The strain along [0001] under uniaxial stress is sought at which the density of MoSnS4 (P-6m2) reaches 5.035 g/cm³, within 0.010 g/cm³. This is answered by calculations with LDA in GPAW. Available settings: 0, +1.5, +3 and +4.5 %. No other settings can be run.

The search is started at +4.5 %. The result is 4.863 g/cm³.

The present value is too low. The side to search is set by a known relation: stretching a crystal usually lowers its density. Accordingly +1.5 % is used. It yields 4.998 g/cm³.

By a linear estimate, about +0.7 % is needed. This is rounded to 0 %. There, 5.066 g/cm³ is obtained.

The target of 5.035 g/cm³ is bracketed by 0 % and +1.5 %. These settings are neighbours, so nothing lies between them. Neither result is within the tolerance. 0 % gives the closest value, 5.066 g/cm³. The estimate from a straight line between the two is about +0.7 %.